Target ionisation energy of SiC (zinc blende): scan over thickness of a hydrogen-capped film with (110) faces

Calculations with PBEsol in VASP were run for SiC (zinc blende) to find the thickness of a hydrogen-capped film with (110) faces giving an ionisation energy of 5.090 eV, within 0.005 eV. Only the settings 6.2, 9.2, 12.3 and 15.4 Å were accessible to the calculations.

A first run was made at 15.4 Å. It gave 5.058 eV.

The opening run sat at one end of the range of settings, and its result was too low. That left settings on one side only, and the run at 9.2 Å that followed gave 5.088 eV. With this result inside the tolerance, the search was complete after two runs.